### Target maximum atomic spin moment in films that contain manganese

Which of 11 films that contain manganese has a maximum atomic spin moment of 2.28 μB within 0.04 μB? Candidates calculated in turn with PBEsol using FLEUR.

From earlier calculations, density of states near the Fermi level is already available for each candidate:

```json
[
  {"candidate": "Mn2CoAu(110)", "crystal structure": "P4/mmm", "film": "8.4 Å", "DOS within 0.2 eV of the Fermi level (states/eV per atom)": 0.65},
  {"candidate": "MnCo2Ge(110)", "crystal structure": "Heusler", "film": "8.0 Å", "DOS within 0.2 eV of the Fermi level (states/eV per atom)": 0.72},
  {"candidate": "Mn2PdPt(110)", "crystal structure": "Pmmm", "film": "8.9 Å", "DOS within 0.2 eV of the Fermi level (states/eV per atom)": 0.46},
  {"candidate": "MnBi(11-20)", "crystal structure": "NiAs type", "film": "6.3 Å", "DOS within 0.2 eV of the Fermi level (states/eV per atom)": 0.53},
  {"candidate": "MnAl2Co(110)", "crystal structure": "–", "film": "8 Å, Al at the surface", "DOS within 0.2 eV of the Fermi level (states/eV per atom)": 0.84},
  {"candidate": "Mn3Co2O5(001)", "crystal structure": "–", "film": "11 Å, Co at the surface", "DOS within 0.2 eV of the Fermi level (states/eV per atom)": 0.61},
  {"candidate": "MnGaNi2(100)", "crystal structure": "I4/mmm", "film": "7.5 Å", "DOS within 0.2 eV of the Fermi level (states/eV per atom)": 0.75},
  {"candidate": "HfMnAu(001)", "crystal structure": "–", "film": "12 Å, Mn at the surface", "DOS within 0.2 eV of the Fermi level (states/eV per atom)": 0.72},
  {"candidate": "MnFe2Pt3(110)", "crystal structure": "–", "film": "11 Å, Mn at the surface", "DOS within 0.2 eV of the Fermi level (states/eV per atom)": 0.81},
  {"candidate": "MnCoSn2(110)", "crystal structure": "Heusler", "film": "8.9 Å", "DOS within 0.2 eV of the Fermi level (states/eV per atom)": 0.67},
  {"candidate": "Mn3Sn(0001)", "crystal structure": "P6_3/mmc", "film": "6.4 Å", "DOS within 0.2 eV of the Fermi level (states/eV per atom)": 1.32}
]
```

Earlier results for films that contain manganese show that a higher density of states near the Fermi level mostly goes with a smaller maximum atomic spin moment. This guides the choice of candidates here.

MnCo2Ge(110) first. Result 3.27 μB. Above target. The next candidate, Mn3Sn(0001), has a higher density of states near the Fermi level of 1.32 states/eV per atom and returns 2.29 μB. This is the crystal sought. Search closed.